Finding a crystal with a wanted mean nearest-neighbour distance among crystals that contain barium

Which of 14 crystals that contain barium has a mean nearest-neighbour distance of 2.0898 Å, within 0.0400 Å? The mean nearest-neighbour distance is calculated with WC in SIESTA, one candidate at a time.

The known mean atomic masses of the candidates are listed below.

| candidate | structure | mean atomic mass (u) |
|---|---|---|
| Ba2CoNiO5 | P4/mmm | 52 |
| BaCaCu2O4 | Amm2 | 46 |
| BaIn3 | Cu3Au type | 120 |
| BaSnO3 | cubic perovskite | 61 |
| Ba2ZrTiO6 | Pmm2 | 51 |
| BaPbCl6 | R-3m | 70 |
| Ba3Ti2SnO9 | Cmmm | 51 |
| Ba4TiSnO8 | C2/m | 60 |
| Ba4Se3S5 | P1 | 79 |
| Ba2TiNbO6 | Fm-3m | 51 |
| BaNaSi4 | P2/m | 45 |
| Ba2TiVO6 | P4/mmm | 47 |
| BaAu2O2 | I4_1/amd | 113 |
| Ba2ZrTe4 | I4/mmm | 125 |

For crystals that contain barium, earlier results show that the mean nearest-neighbour distance is mostly larger when the mean atomic mass is higher, so the next candidate is chosen with that in mind.

Calculated first, Ba4TiSnO8 gives a mean nearest-neighbour distance of 2.1992 Å. That lies above the target. Choosing a lower mean atomic mass leads to Ba2CoNiO5, at 52 u, which gives 2.0705 Å. Its result matches the target of 2.0898 Å within the tolerance, and the search stops after two runs.